The question is at which biaxial strain in the (0001) plane the density of TiAl (WC type) reaches 3.564 g/cm³, within 0.007 g/cm³. I answered it with MEAM calculations in LAMMPS. The set of possible settings is fixed: 0, +1, +2 and +3 %.

The first run is at 0 % and gives 3.707 g/cm³. So far the value is too high. The next setting follows from the fact that stretching a crystal usually lowers its density, which points to +2 %. Its result is 3.612 g/cm³.

Drawing a straight line through the last two results gives roughly +3.0 %. The next run is at +3 %, the nearest available setting, and gives 3.562 g/cm³. The value is acceptably close to 3.564 g/cm³, so no further runs are needed.

Below is each run in turn, in the same order as in the text above.

| strain (%) | density (g/cm³) |
|---|---|
| 0 | 3.707 |
| 2 | 3.612 |
| 3 | 3.562 |